At which biaxial strain in its plane does the minimum direct gap of BN (single layer) reach 4.55 eV, within 0.01 eV? Calculations with PBE in GPAW answer this question. For this search, the permitted settings are -1.5, -0.75, 0, +0.75 and +1.5 % and no others.

At 0 %, the first run gives 4.67 eV. With the value above the target and only one run so far, a second run at −1.5 % is needed. It yields 4.78 eV. From a linear estimate through the last two runs, the target lies at about +1.64 %. The closest setting, +1.5 %, gives 4.55 eV. With this, the search is complete after three runs.